The aim is to find the pressure at which CrAs (NiAs type) has a density of 7.48 g/cm³ to within 0.03 g/cm³. Each run is a PBEsol calculation in the unnamed code. Calculations are available only at -2, -1, 0, 0.3, 0.7, 1.5, 3, 5, 7.5 and 10 GPa.

A first calculation at 0 GPa returns 6.89 g/cm³. The search moves to 5 GPa, because the value is too low and pressure raises the density. The result there is 7.17 g/cm³. A straight line through the last two results puts the target near 10.54 GPa. We run the nearest available setting, 10 GPa, and get 7.46 g/cm³. With the result this close to 7.48 g/cm³, within the tolerance, no further runs are needed. The search took three runs.